At which pressure does the volume per atom of In2Ge2O7 (C2/m) come to 12.452 Å³, within 0.050 Å³? This is determined from PET-MAD-S 1.6+D3(BJ) calculations carried out in UPET. Calculations can be carried out only at 0, 1.5, 3 and 6 GPa.

A first calculation at 0 GPa gives 12.869 Å³.

The current value is too high. It is known that pressure lowers the volume per atom. The search therefore moves to 1.5 GPa, which yields 12.735 Å³.

From a linear estimate based on the last two runs, the target lies at about 4.7 GPa. The next run is therefore made at 6 GPa, the nearest available setting, and gives 12.362 Å³.

With the target between the values obtained at 1.5 GPa and 6 GPa, the next calculation is made at 3 GPa, yielding 12.607 Å³.

Neither 3 GPa nor 6 GPa gives a result within the tolerance, although they are neighbouring settings and the target, 12.452 Å³, lies between their results. The closest result is 12.362 Å³, for 6 GPa. A linear estimate places the target at about 4.9 GPa.